# Finding the biaxial strain in the (001) plane that gives ThAu (Cmcm) the wanted volume per atom

Using r2SCAN in VASP, we look for the biaxial strain in the (001) plane at which ThAu (Cmcm) has a volume per atom of 26.40 Å³, give or take 0.01 Å³. Calculations are only available at the following settings: 0, +0.5, +1 and +1.5 %.

Our first run is at 0 % and gives 26.10 Å³. So far the result is too low. We know that stretching a crystal usually gives it more volume, and that points the search toward +1 %. The run with +1 % gave 26.30 Å³. The linear estimate from the last two runs is about +1.50 %. The nearest setting we can use is +1.5 %, and it gives 26.40 Å³. That is within the tolerance, so the search stops here.